Among 11 films that contain sodium, we seek one whose density of states near the Fermi level is 0.43 states/eV per atom, to within 0.02 states/eV per atom. Each candidate is calculated in turn with PBEsol, using the unnamed code. For each candidate, the mean nearest-neighbour distance has already been calculated. The table gives these values.

| candidate | crystal structure | film | mean nearest-neighbour distance (Å) |
|---|---|---|---|
| RbNaSbCl6(111) | – | 12 Å, Na at the surface | 2.654 |
| Na3Sn(100) | I4/mmm | 9.6 Å | 3.194 |
| Na2ZrSn(100) | – | 10 Å, Zr at the surface | 3.120 |
| NaLi(110) | – | 10 Å, Na at the surface | 2.947 |
| NaMnP(100) | P4/nmm | 5.6 Å | 2.485 |
| NaPb3(111) | Cu3Au type | 14.0 Å | 3.350 |
| Na2LaSn(100) | – | 10 Å, La at the surface | 3.205 |
| Na2MnN2(11-20) | P-3m1 | 4.5 Å | 1.984 |
| NaMoO2(11-20) | R-3m | 7.1 Å | 2.102 |
| NaAuPb(110) | Fmmm | 4.9 Å | 2.848 |
| NaCr2Ag3O4(10-10) | – | 10 Å, Na at the surface | 2.033 |

For films that contain sodium, earlier results indicate that the density of states near the Fermi level is mostly higher where the mean nearest-neighbour distance is larger. The choice of candidate is guided accordingly.

We begin with Na2LaSn(100), for which the calculation gives 0.95 states/eV per atom.

The value lies above the target, which points to a crystal with a smaller mean nearest-neighbour distance. For Na2MnN2(11-20), with 1.984 Å, the result is 0.43 states/eV per atom.

This crystal is therefore the one sought, and the search ends here.